### Search among films that contain potassium for a target ionisation energy

The question was which of 12 films that contain potassium had an ionisation energy of 2.5 eV, within 0.2 eV. It was answered by LDA calculations in GPAW 26.7.0, one candidate after another. Relaxed structures were taken from prior PBEsol calculations. Before the search, the band gap of each candidate was already known from earlier calculations:

| candidate | crystal structure | film | band gap (eV) |
|---|---|---|---|
| KNaZn2P2(11-20) | – | 8 Å, Na at the surface | 1.35 |
| KNa2H3S3(100) | – | 11 Å, K at the surface | 2.71 |
| K2Tl3I5(110) | – | 15 Å, K at the surface | 1.76 |
| K2HgO2(110) | I4/mmm | 8.3 Å | 2.20 |
| KSbF6(001) | Fm-3m | 13.6 Å | 5.19 |
| KClO3(010) | – | 8 Å, O at the surface | 4.95 |
| K3S2Cl3O7(010) | – | 8 Å, S at the surface | 3.31 |
| K2PtC2(11-20) | – | 10 Å, K at the surface | 0.59 |
| Cs2RbKS6(010) | Cm | 15.3 Å | 1.28 |
| K3Se2Cl3O7(010) | – | 8 Å, Se at the surface | 2.32 |
| K2GeF6(10-10) | P-3m1 | 19.5 Å | 5.81 |
| RbKZn2P2(11-20) | – | 8 Å, Rb at the surface | 1.08 |

Earlier results for films that contain potassium showed that those with a larger band gap mostly had a higher ionisation energy. This guided the choice of candidates.

The search started from K2GeF6(10-10), which gave 7.7 eV. The result was above the target, and the next candidate was chosen with a smaller band gap. This was Cs2RbKS6(010) (1.28 eV), which gave 4.7 eV. Being too high, this pointed to a crystal with a smaller band gap. The choice was K2PtC2(11-20), with 0.59 eV, and it gave 2.6 eV. With this, the crystal matching 2.5 eV had been found, after three runs.